**Exercise: screening crystals of four elements for a chosen mean nearest-neighbour distance**

I look among 15 crystals of four elements for one with a mean nearest-neighbour distance of 3.075 Å, within 0.040 Å. Each candidate is calculated separately with PBE in Quantum ESPRESSO. The following table gives the known mean atomic mass of every candidate.

```
candidate           mean atomic mass (u)
Sr2Hf2Pb2Bi (Cc)                   165.1
ZrHfTi2S8 (Pm)                      51.8
HfTiGe2O8 (C222)                    41.6
ScGeSbTe4 (I-4m2)                  107.1
HfNb2CN2 (P-3m1)                    67.4
MnFeNiPd (Ama2)                     69.0
KLaBrCl3 (R3m)                      60.7
TiAlCoIr (Pmmm)                     81.5
ScAlAg2O4 (P-6m2)                   44.0
MgIn4CdO8 (F-43m)                   51.7
ZrAu2PbSe4 (Imm2)                  126.0
LaAgSO (P3m1)                       73.7
Rb2BaZnF6 (P4/mmm)                  48.8
CsLiZnF4 (P4/mmm)                   40.2
In4SbAs2P (Pm)                      95.2
```

For crystals of four elements, a higher mean atomic mass has mostly gone with a larger mean nearest-neighbour distance in earlier results, and this guides my choice.

For CsLiZnF4, the first candidate, I get a mean nearest-neighbour distance of 2.202 Å.

Too low. The next candidate should have a higher mean atomic mass, so I pick ZrAu2PbSe4 (126.0 u), which gives 2.656 Å.

This is too low, so I take a crystal with a higher mean atomic mass next: Sr2Hf2Pb2Bi, whose mean atomic mass is 165.1 u. It gives 3.057 Å.

So this crystal is the one I wanted, and I stop here.